The aim is to find which of 13 crystals of three elements has an effective hole mass of 0.123 mₑ, within 0.020 mₑ. The effective hole mass is calculated for one candidate at a time with LDA in CP2K 2026.2.

Earlier calculations provide the minimum direct gap of all candidates. They are collected in the table below.

| candidate | structure | minimum direct gap (eV) |
|---|---|---|
| Al4As3P | P-43m | 1.38 |
| Al6AsP5 | Pmm2 | 1.31 |
| ZnPbSe2 | Cm | 0.88 |
| Ga2CdS4 | spinel | 1.55 |
| In2SeS | P-3m1 | 0.45 |
| ZrCoAs | half-Heusler | 1.97 |
| La2CdS4 | spinel | 0.73 |
| Al8AsP7 | R3m | 2.16 |
| MoSeS | R3m | 1.73 |
| GaInS2 | P-3m1 | 0.91 |
| AgGaS2 | I-42d | 0.81 |
| Ga4As3P | Pmm2 | 0.72 |
| GaAlN2 | Pca2_1 | 3.22 |

Earlier results for crystals of three elements show that those with a larger minimum direct gap mostly have a larger effective hole mass. This guides the choice of the next candidate.

The first calculation, for Ga2CdS4, yields an effective hole mass of 0.670 mₑ. Above target. Next is Ga4As3P, chosen for its smaller minimum direct gap (0.72 eV), with the result 0.117 mₑ. This is within the tolerance. The search ends after two runs with this crystal.